I want to find, among 9 crystals that contain sulfur, one with a band gap of 0.33 eV, within 0.04 eV. I compute the candidates one after another with r2SCAN+D3(BJ) in GPAW. For the structures, I used those obtained earlier by relaxation with PBEsol.

For every candidate I already have the mean atomic mass:

```
candidate   structure  mean atomic mass (u)
MgZnHgS3         P3m1                  64.4
Ba4SO3          Pm-3m                  78.7
Zn3Cd3Se5S       P3m1                  80.0
Zn4Se3S         P-4m2                  66.3
BeHgS2         P6_3mc                  68.4
CuBiS2           R-3m                  84.2
Ga2HgS4           I-4                  66.9
K2Li2TeS         Imma                  42.0
Al2SeS         Pmn2_1                  41.2
```

In earlier results for crystals that contain sulfur, the ones with a higher mean atomic mass have mostly shown a smaller band gap. This guides which candidate I try next. The first candidate is Ga2HgS4, which gives 2.19 eV. With the result above the target, I go to a higher mean atomic mass and calculate CuBiS2 (84.2 u). It gives 0.31 eV. This crystal is the one I was looking for, so the search ends here.